## The biaxial strain in the (0001) plane at which Li2MoSnO6 (R-3) reaches a desired density

We look for the biaxial strain in the (0001) plane that brings the density of Li2MoSnO6 (R-3) to 5.553 g/cm³, within 0.020 g/cm³, using LDA calculations in Quantum ESPRESSO. Each candidate setting must come from this list: -4.5, -3, -1.5 and 0 %.

The first run, at 0 %, gives 5.319 g/cm³. So far the result is too low, and physics points the way: stretching a crystal usually lowers its density. The search therefore tries -3 % and obtains 5.509 g/cm³. That step helped but fell short, and the next run goes further, to -4.5 %, yielding 5.615 g/cm³. Neither -4.5 % nor -3 % hits the target within the tolerance, although these neighbouring settings bracket 5.553 g/cm³. The closest result belongs to -3 %, at 5.509 g/cm³. Drawing a straight line between the two gives an estimate of about -3.6 % for where the target lies.